### Finding the pressure that gives ScSn2BiO6 (Imm2) a chosen band gap

Our task is to find the pressure at which ScSn2BiO6 (Imm2) has a band gap of 0.48 eV, within 0.03 eV. Calculations with PBE, run in Quantum ESPRESSO 7.5, will answer it. We can carry out runs at 0, 2, 4 and 6 GPa and at no other settings.

Starting at 0 GPa, we find 0.24 eV. Starting at an end of the range gave a value that was too low. That leaves a single direction to search in, and the next choice is 2 GPa. It yields 0.40 eV. We moved in the right direction, but too little. The next run, further on at 6 GPa, gives 0.66 eV. A straight line through the last two runs reaches the target at about 3.2 GPa. The nearest setting available is 4 GPa, which gives 0.54 eV. The target of 0.48 eV lies between the results for 2 GPa and 4 GPa, two neighbouring settings, but neither result is within the tolerance. The closer of the two is 4 GPa, with 0.54 eV. A straight line between the two results reaches the target at about 3.1 GPa.